Among 9 crystals of space group Pm that contain sulfur, one with a shear modulus of 49 GPa, within 1 GPa, is sought. Each candidate gets a separate MACE-MPA-0 calculation in MACE.

Earlier calculations give the mean nearest-neighbour distance of each candidate:

```
candidate	mean nearest-neighbour distance (Å)
Mg8TeSeS6	2.5016
Cd2Pb2Te2SeS	2.7608
Ca4Zr3HfS12	2.5875
Cd4Te2SeS	2.6843
Cd8Te3Se2S3	2.6658
ReMoSbS2	2.4557
Mg4TeS3	2.5167
ZnCd2HgS4	2.4681
Mg4TeSe2S	2.5701
```

The choice draws on earlier results for crystals of space group Pm that contain sulfur: there, a larger mean nearest-neighbour distance usually comes with a lower shear modulus. Candidate one is Mg4TeSe2S, at 16 GPa. Since the result lies below the target, ReMoSbS2 comes next, with a smaller mean nearest-neighbour distance of 2.4557 Å. Its value is 49 GPa. The search ends here. This crystal meets the target of 49 GPa.